Among 12 crystals that contain tantalum, which one reaches an effective electron mass of 1.24 mₑ within 0.04 mₑ? PBE calculations in VASP test one candidate at a time. Each candidate's band gap, as found in earlier calculations, appears in the table below.

| candidate | structure | band gap (eV) |
|---|---|---|
| SrMgTaAlO6 | F-43m | 1.887 |
| TaGaO4 | I4_1/amd | 3.642 |
| Ta2S5 | Pbam | 0.538 |
| TaInSn2O6 | P4/mmm | 1.580 |
| LuScTa2O8 | Cm | 3.629 |
| Ta2S5 | Pmmn | 1.103 |
| La2TaAlO7 | Cmmm | 0.664 |
| TaNbTl6Se8 | P-43m | 2.143 |
| TaCu3SeS3 | R3m | 1.819 |
| ScTaPb2S6 | Pmma | 0.502 |
| ScTaAl2O7 | Cmmm | 1.990 |
| Li2MgTa2O7 | I4/mmm | 2.174 |

Among crystals that contain tantalum, a larger band gap has mostly gone with a larger effective electron mass in earlier results, and the search uses this as a guide.

For the first candidate, TaInSn2O6, the effective electron mass comes out as 0.26 mₑ. The value is too low. With a larger band gap of 3.642 eV, TaGaO4 is next and gives 1.58 mₑ. This is too high, so the next candidate has a smaller band gap: TaNbTl6Se8, at 2.143 eV. It gives 1.22 mₑ. The result lies within the tolerance, so this crystal is the one sought. The search took three runs.